To locate the uniaxial strain along x that brings the band gap of ZnS (wurtzite) to 2.03 eV (tolerance 0.01 eV), we carried out a series of LDA calculations with the unnamed plane-wave code. Calculations are available only at the following settings: 0, +0.6, +1.2, +1.8, +2.4 and +3 %.

At +1.2 %, the calculation gives 2.13 eV. This is too high, and since the direction of change is not yet known, a second run was made at +2.4 %. It gives 2.06 eV.

The straight line through the last two points meets the target at roughly +2.91 %. We therefore ran +3 %, the nearest available setting, and obtained 2.03 eV. The tolerance is thus satisfied, and the search terminates after three runs.